Finding the pressure that gives KLiTa2O6 (R32) its target minimum direct gap

For KLiTa2O6 (R32), we are looking for the pressure that gives a minimum direct gap of 2.63 eV within 0.01 eV. Each run is a PBEsol calculation in VASP 6.6.1. Only 0, 2, 4 and 8 GPa are open to us as settings for the runs.

First up is the run at 0 GPa, which gives 2.52 eV.

A value that is too low from the very end of the range narrows things down to one side. Our next run therefore used 2 GPa, and it returned 2.58 eV.

From the last two points, a straight line hits the target at roughly 3.7 GPa. The closest setting on offer is 4 GPa, with a result of 2.63 eV.

With that inside the tolerance, we can stop. The search used three runs altogether.